Among 9 crystals that contain aluminium, we want one whose longitudinal speed of sound is 5.379 km/s, within 0.080 km/s. The longitudinal speed of sound is calculated for each candidate in turn, with PBE+D3(BJ) in GPAW.

The mean atomic mass of each candidate is already known and is listed below.

| candidate | mean atomic mass (u) |
|---|---|
| AlAs (zinc blende) | 51.0 |
| AlSb (zinc blende) | 74.4 |
| AlP (zinc blende) | 29.0 |
| Al3AsP2 (P3m1) | 36.3 |
| Al2GaAs2P (I-4m2) | 50.8 |
| Al2AsP (R3m) | 40.0 |
| Al2SbAs (P-4m2) | 62.7 |
| Al3As2P (P3m1) | 43.6 |
| Al3AsP2 (I-4m2) | 36.3 |

The choice is guided by earlier results for crystals that contain aluminium, where a higher mean atomic mass usually came with a lower longitudinal speed of sound.

The first candidate is AlSb, and its longitudinal speed of sound comes out at 4.701 km/s. That is too low, so we move to a crystal with a lower mean atomic mass: Al2SbAs, at 62.7 u. It gives 5.173 km/s. The result is below target, so a lower mean atomic mass is called for. AlAs has 51.0 u and comes out at 5.848 km/s. Summary of where the search ended: after three runs, the results and the guiding rule point to a mean atomic mass between 51.0 u and 62.7 u. None of the candidates we have not yet tried sits in that window. For reference, the nearest value we found was 5.173 km/s, for Al2SbAs.